Question: which thickness of a film with (11-20) faces gives ZnCdHgSe3 (P3m1) a minimum direct gap of 2.059 eV, within 0.040 eV? It is answered by runs with HSE06 in VASP. All structures come from an earlier relaxation with PBEsol, a different method. Only the following settings are available: 4.2, 6.3, 8.4 and 10.5 Å.

The first run, at 4.2 Å, gives 2.616 eV.

At the outermost setting the value was already too high. The remaining settings therefore all lie on one side, and 6.3 Å comes next, giving 2.172 eV.

The value moved toward the target without reaching it. Going further, to 10.5 Å, gives 1.871 eV.

The target lies between the results at 6.3 Å and 10.5 Å, so 8.4 Å, between the two, comes next and gives 2.051 eV.

This is within the tolerance, so the search ends here.